## Screening crystals of three elements for a target band gap

Our question: which of 9 crystals of three elements has a band gap of 2.9 eV, within 0.2 eV? We calculate the band gap for one candidate at a time, with PBE0@PBE in GPAW. Keep in mind where the structures come from. They were relaxed earlier with LDA. The table below lists the mean atomic mass of each candidate. These values are already known.

```
candidate  structure  mean atomic mass (u)
MgPbS2           R3m                    74
Ge2TeS            Cm                    76
InAlN2           R3m                    42
Si3SnO8         C2/m                    28
BPO4          P3_121                    18
HfSnO4            Pm                    60
NaNbO3           R3c                    33
MgGa2O4       spinel                    33
YTaO4          P-4m2                    56
```

Among crystals of three elements, a higher mean atomic mass mostly goes with a smaller band gap. This guides our choice.

1. First up: Ge2TeS. We get a band gap of 1.2 eV.
2. To bring the value up, the next candidate has a lower mean atomic mass: HfSnO4 (60 u). The result is 4.4 eV.
3. Draw a straight line through the last two results. It puts the target at a mean atomic mass of about 68 u. Of the candidates left, MgPbS2 comes nearest, at 74 u. It gives 2.5 eV.

After three runs, the search stops here. The results so far and the search rule point to a mean atomic mass between 60 u and 74 u. None of the untried candidates has a value in that range. The closest result was that of MgPbS2, at 2.5 eV.